# In search of the right strain along [110] under uniaxial stress: the volume per atom of SrB6 (Pm-3m)

Calculations with PBEsol, performed in VASP, are used to locate the strain along [110] under uniaxial stress at which SrB6 (Pm-3m) has a volume per atom of 10.29 Å³, within 0.01 Å³. Calculations are available only at the following settings: -2.4, -1.6, -0.8 and 0 %.

The search begins at 0 %, where the result is 10.40 Å³. It is well established that stretching a crystal usually gives it more volume. As the current result was too high, the setting −0.8 % was the sensible next choice, and it returned 10.36 Å³. Drawing a straight line through the last two points places the target near −2.20 %. The run is made at −2.4 %, the nearest possible setting, and returns 10.28 Å³. That meets the target: at −2.4 %, the value is 10.28 Å³, and the search ends after three runs.